The goal is a crystal with an elastic constant C13 of 126 GPa, within 5 GPa, from among 14 crystals that contain hafnium. Each candidate is computed separately using PBE in CP2K.

For each candidate, the mean nearest-neighbour distance is already available from previous calculations.

```
candidate	structure	mean nearest-neighbour distance (Å)
ZrHfTiSiO8	I-4m2	1.792
HfNbN2	P-6m2	2.237
Hf2SiSnO8	I-4m2	1.849
Hf2NiRu	Heusler	2.786
HfGeN2	P4/mmm	2.277
HfSiO4	I4_1/amd	1.717
Ba2HfTe4	I4/mmm	3.004
ZrHfS4	I-4m2	2.521
Hf2SiC	P4/mmm	2.505
MgHfAs2	I-42d	2.616
BaHfFe2Si2	P4mm	2.530
HfNbPb2O6	P4/mmm	2.217
Hf2GeSn	R3m	2.800
HfCu2HgS4	I-42m	2.380
```

For crystals that contain hafnium, earlier results indicate that the elastic constant C13 is mostly lower where the mean nearest-neighbour distance is larger. This serves as a guide.

The first candidate is HfGeN2. Its elastic constant C13 comes out as 108 GPa. The value lies below the target. Next comes HfNbN2, which has a smaller mean nearest-neighbour distance, namely 2.237 Å, and gives 99 GPa. HfNbN2 does not follow the expected trend, since its result lies further from the target. The mean nearest-neighbour distance is not the only influence. The search is continued. A value below the target calls for a smaller mean nearest-neighbour distance. The choice is Hf2SiSnO8, whose mean nearest-neighbour distance is 1.849 Å, and its result is 129 GPa. The target was 126 GPa. This crystal meets it within the tolerance, so the search stops here.